For In3BiAsP (Pm), we seek the biaxial strain in the (001) plane giving a volume per atom of 31.540 Å³, with a tolerance of 0.070 Å³, from PBE calculations carried out in VASP. Calculations are available only at -1.6, -0.8, 0, +0.8 and +1.6 %.

Starting at 0 %, we obtain 31.751 Å³. It is known that stretching a crystal usually gives it more volume. As the result was too high, the search moved to −0.8 % and obtained 31.393 Å³. The search ends unsuccessfully: −0.8 % and 0 % are neighbours whose results enclose 31.540 Å³, yet both miss the tolerance. Interpolating linearly gives about −0.47 %. Of the two, −0.8 % is closer, at 31.393 Å³.